# Crystals of space group R-3m: search for a given static permittivity

To find which of 11 crystals of space group R-3m reaches a static permittivity of 12.9 within 0.2, we ran PBEsol calculations in VASP, one candidate at a time.

Each candidate's band gap had been calculated earlier. These values are given below.

| candidate | band gap (eV) |
|---|---|
| Li9PN2 | 0.95 |
| NaYF4 | 6.78 |
| K2SrC2O6 | 3.93 |
| CsYTe2 | 1.11 |
| RbYTe2 | 1.16 |
| ScAuS2 | 0.90 |
| Li9P2N | 0.94 |
| Sr2PBr | 1.39 |
| Sr2BN2Cl | 2.41 |
| B6Sb | 2.00 |
| K4BrCl3 | 4.54 |

Among crystals of space group R-3m, a larger band gap had mostly gone with a lower static permittivity in earlier results, and we chose candidates accordingly.

We started with Sr2PBr, which gave 12.5. Since the result was too low, we chose CsYTe2, with a smaller band gap (1.11 eV). Its result was 13.3. This was too high, so a crystal with a larger band gap came next: RbYTe2, whose band gap is 1.16 eV. It gave 13.0. This was the crystal we were looking for, so the search ended after three runs.